At which biaxial strain in the (001) plane does the density of HfTi3Si4 (Pmmm) reach 5.942 g/cm³, within 0.007 g/cm³? Calculations with PBE in VASP 6.6.1 are used to find out. Runs can be done only at -1, -0.5, 0, +0.5 and +1 %, and at no other settings.

Run one is at 0 % and comes out at 5.872 g/cm³. The value so far is too low. Since stretching a crystal usually lowers its density, the next run uses −1 %, which gives 5.938 g/cm³. Close enough to 5.942 g/cm³, so no further runs are needed.